Calculations with GLLB-SC in GPAW are used to find the pressure at which the minimum direct gap of RbScTi2O6 (I-42m) equals 3.96 eV to within 0.01 eV. The geometries were taken from a previous relaxation with r2SCAN. No settings other than 0, 2.5, 5 and 10 GPa can be run.

The first run, at 0 GPa, gives 3.90 eV. With 2.5 GPa, the next run gives 3.96 eV. This follows from the first run, which used the outermost setting and returned a value that was too low, so only one side of the range was left to search. This is within tolerance of the target, and the search ends.